### Matching a required defect formation energy within point defects in crystals that contain zinc

Which of 16 point defects in crystals that contain zinc has a defect formation energy of -2.297 eV within 0.300 eV? Candidates are calculated one at a time with PBE in VASP 6.6.1.

Maximum shift of a host atom for each candidate, from earlier calculations:

| candidate | crystal structure | defect | max. shift of a host atom (Å) |
|---|---|---|---|
| Zn3Se2S | P3m1 | Cu interstitial, cell of 25 atoms | 0.19 |
| KZnP | P6_3/mmc | K vacancy, −1% biaxial strain in the (0001) plane, cell of 23 atoms | 0.07 |
| MgZn3O4 | I-42m | O vacancy, cell of 31 atoms | 0.27 |
| Mg3ZnS4 | Pm-3m | Zn interstitial, cell of 33 atoms | 1.09 |
| MgZnCd2O4 | Pm | Zn-on-Cd antisite (site 1 of 2), cell of 32 atoms | 0.21 |
| Na2MnZnSb2 | P-4m2 | Zn vacancy, cell of 23 atoms | 0.26 |
| MgZnAl4O8 | F-43m | O vacancy (next to 3 Al and 1 Zn), cell of 27 atoms | 0.48 |
| ZnHgTeSe | R3m | Te-on-Se antisite, cell of 28 atoms | 0.14 |
| ZnBeO2 | P3m1 | O vacancy (next to 1 Be), cell of 35 atoms | 0.32 |
| ZnS | wurtzite | Li interstitial, cell of 37 atoms | 0.14 |
| MgZn2SeS2 | P3m1 | Se-on-S antisite (next to 3 Mg and 1 Zn), cell of 24 atoms | 0.09 |
| Mg2Zn3O5 | R3m | Mg vacancy (site 1 of 2), cell of 29 atoms | 0.32 |
| ZnCd2Se2S | Imm2 | Zn vacancy, cell of 29 atoms | 0.17 |
| MgZn2O3 | P3m1 | Mg-on-Zn antisite (site 1 of 2), +0.75% biaxial strain in the (0001) plane, cell of 24 atoms | 0.04 |
| ZnHgTeS | P3m1 | Hg vacancy, cell of 35 atoms | 0.25 |
| ZnAl4CdO8 | F-43m | O vacancy (next to 3 Al and 1 Cd), cell of 27 atoms | 0.62 |

Among point defects in crystals that contain zinc, maximum shift of a host atom and defect formation energy mostly rise together in earlier results: a larger maximum shift of a host atom goes with a higher defect formation energy. The search uses this.

Starting with the O vacancy in MgZn3O4, the calculated defect formation energy is 4.159 eV. Since the value exceeds the target, the Mg-on-Zn antisite in MgZn2O3 is chosen next for its smaller maximum shift of a host atom of 0.04 Å. Result: -2.420 eV. This is the crystal sought, and the search ends.